This search covers 10 crystals of space group Pm-3m. We seek a volume per atom of 34.05 Å³ within 0.90 Å³. Each candidate is calculated in turn with PBE in the unnamed code. Below, each candidate appears with its known mean atomic mass.

```
candidate	mean atomic mass (u)
ScSb3S	88.46
Be3PdCl3	34.26
Zr4W	109.75
LuSc4Se3	73.96
Ti4C3	32.50
Sn4Se3S	92.98
Gd	157.25
Na4HF3	18.75
CsV3Ag	78.72
Na4Pd	39.68
```

Among crystals of space group Pm-3m, those with a higher mean atomic mass mostly have a larger volume per atom, according to earlier results. The search uses this trend.

The first candidate is LuSc4Se3. Its volume per atom comes out at 22.26 Å³.

Below the target, the search moves to a higher mean atomic mass and takes Zr4W (109.75 u). This gives 24.96 Å³.

Since the value is too low, we try Gd. Its mean atomic mass of 157.25 u is higher. The result is 34.65 Å³.

This crystal is the one sought, and the search stops.